Which of 11 crystals that contain tellurium has an effective hole mass of 0.35 mₑ, to within 0.04 mₑ? To answer this, the effective hole mass is calculated candidate by candidate with r2SCAN+D3(BJ), using the unnamed plane-wave code.

The table below gives, for each candidate, the band gap obtained in earlier calculations.

\begin{tabular}{lr}
\hline
candidate & band gap (eV) \\
\hline
ZrHf2Te2S4 (C2/m) & 0.605 \\
Y2Bi2Te3S3 (Pm) & 0.881 \\
W2TeS3 (Pmn2\_1) & 0.928 \\
In8TeSe6S (Cm) & 0.834 \\
Bi2Sb4Te9 (Cm) & 0.428 \\
WMoTe2S2 (Cm) & 0.825 \\
Mo5Te2Se8 (Cm) & 0.964 \\
TeSe11 (C2) & 0.970 \\
W2MoTe3Se3 (Cm) & 0.947 \\
Al2TeSe (R3m) & 1.257 \\
In2TeSe (R3m) & 0.588 \\
\hline
\end{tabular}

Among crystals that contain tellurium, a larger band gap has in earlier results mostly gone together with a larger effective hole mass. The search uses this to decide which candidate to try. The search starts with Y2Bi2Te3S3, whose effective hole mass is calculated to be 0.54 mₑ. This is too high, so the next candidate should have a smaller band gap. We choose WMoTe2S2, whose band gap is 0.825 eV, and obtain 1.35 mₑ. Against the expectation, the value for WMoTe2S2 lies further from the target, which shows that the band gap does not determine the outcome by itself. We proceed with the search. To bring the value down toward the target, a crystal with a smaller band gap is chosen next: Bi2Sb4Te9, at 0.428 eV, which gives 0.12 mₑ. From the last two results on a straight line, the target lies at about 0.502 eV in band gap. The run on In2TeSe (0.588 eV) gives 0.20 mₑ. The result is below the target, so we continue with ZrHf2Te2S4, a candidate with a larger band gap (0.605 eV), and obtain 0.32 mₑ. This crystal thus meets the target within the tolerance, which concludes the search after five runs.